The aim is to find the share of Sn replaced by Si at which the volume per atom of GeSn (Pmma) reaches 29.0 Å³, within 0.4 Å³. This is determined by a series of r2SCAN calculations in the unnamed code. Within this study, a crystal can be evaluated at 0, 25, 50, 75 and 100 % only.

At 25 %, the initial calculation yields 26.8 Å³. This is below the target, and a single run does not show in which direction to move. A second run is therefore made at 75 %, giving 23.0 Å³. This step went in the wrong direction, so the search turns to 0 %, on the opposite side. The result is 28.9 Å³. The target of 29.0 Å³ is thereby met within the tolerance, and the search stops here.